**Determination of the strain along [1-100] under uniaxial stress at which HfWN2 (P-6m2) attains a prescribed volume per atom**

For HfWN2 (P-6m2), the strain along [1-100] under uniaxial stress is sought at which the volume per atom equals 11.12 Å³ within a tolerance of 0.01 Å³. The calculations are done with r2SCAN in VASP 6.6.1. Runs are possible at -3, -1.5, 0, +1.5 and +3 %, and at no intermediate or other setting.

The initial calculation at 0 % yields 11.02 Å³. With the value too low, the choice of the next setting follows from physics: stretching a crystal usually gives it more volume. The run at +1.5 % gives 11.07 Å³. A straight line through the last two runs reaches the target at about +3.0 %. The nearest available setting is +3 %, which gives 11.12 Å³. This lies within the tolerance of the target value, and no further runs are needed.